This section concerns the pressure needed for the minimum direct gap of AlIn2AsP2 (P3m1) to reach 1.324 eV, within a tolerance of 0.020 eV. I ran r2SCAN calculations in VASP at successive settings. Calculations can be carried out only at the following settings: 0, 1.5, 3 and 6 GPa.

My first run used 0 GPa and gave a value of 1.117 eV.

My first run, at an end of the range of settings, fell short of the target. With every remaining setting on one side of it, I continued with 3 GPa and obtained 1.337 eV.

This lies within the tolerance around the target of 1.324 eV, so I ended the search after two runs.

From the runs performed, I estimate that exactly 1.324 eV corresponds to about 2.82 GPa.